Among crystals of space group P6/mmm, a crystal with the wanted density

Which of these 11 crystals of space group P6/mmm has a density of 8.1 g/cm³, to within 0.4 g/cm³? We work through them one at a time with revPBE in VASP 6.6.1.

We have the mean atomic mass for all candidates in hand. Here it is.

| candidate | mean atomic mass (u) |
|---|---|
| Ga | 69.7 |
| CeRh3B2 | 78.4 |
| Na | 23.0 |
| Be | 9.0 |
| HfB2 | 66.7 |
| Rh | 102.9 |
| Bi | 209.0 |
| Ir | 192.2 |
| Co | 58.9 |
| Ru | 101.1 |
| Pd | 106.4 |

Earlier results tell us that for crystals of space group P6/mmm, the density is mostly higher when the mean atomic mass is higher. That guides the choice here.

Our first calculation is for Ir: 21.1 g/cm³. To bring the value down we choose a lower mean atomic mass: Co has 58.9 u and gives 9.1 g/cm³. The result is above the target. We move to a lower mean atomic mass and pick Na (23.0 u), which gives 1.0 g/cm³. No crystal was found in this search. The rule we followed, read together with the values calculated so far, puts the mean atomic mass of the wanted crystal between 23.0 u and 58.9 u. We have no untried candidate in that interval, so the search stops. Of everything computed, Co came nearest, with 9.1 g/cm³.